**Effect of pressure on the volume per atom of Ga2Cu2Se3S (C2)**

This section determines, by r2SCAN+rVV10 calculations in the unnamed code, the pressure for which the volume per atom of Ga2Cu2Se3S (C2) is 19.925 Å³, within 0.050 Å³. Runs are restricted to the settings 0, 1, 2, 3 and 4 GPa.

The first run, at 4 GPa, gives 19.745 Å³. At this stage the result was too low. It is known that pressure lowers the volume per atom. Accordingly, the search moved to 2 GPa, where the calculated value was 20.183 Å³. A straight line through the last two runs reaches the target at about 3.2 GPa. The nearest available setting, 3 GPa, gives 19.959 Å³. This satisfies the tolerance. In total the search comprised three runs.

All calculations described above are summarized below in chronological order.

| pressure (GPa) | volume per atom (Å³) |
|---|---|
| 4 | 19.745 |
| 2 | 20.183 |
| 3 | 19.959 |